# Matching a required ionisation energy among sheets that contain hafnium

Among 10 sheets that contain hafnium, one with an ionisation energy of 5.05 eV to within 0.03 eV is sought. Each candidate in turn is calculated with PBEsol in VASP. The geometries come from an earlier relaxation with PBE. From earlier calculations, the band gaps of the candidates are as follows.

```
candidate,band gap (eV)
HfSeS,0.77
Zr2Hf2TeSe3S4,0.30
HfPtSe4,0.93
Hf3Te2SeS3,0.23
Hf3TeSe2S3,0.50
HfBrN,2.03
Hf4Se7S,0.58
HfSn2SeS5,0.52
Hf2Se3S,0.66
ZrHf3S8,1.17
```

Earlier results for sheets that contain hafnium show that those with a larger band gap mostly have a higher ionisation energy. This relation guides the choice among the candidates.

Zr2Hf2TeSe3S4 is taken first, with a result of 5.53 eV. Since the value is too high, Hf3Te2SeS3 is chosen next for its smaller band gap of 0.23 eV. It yields 5.04 eV. This crystal is therefore the one sought, and the search ends.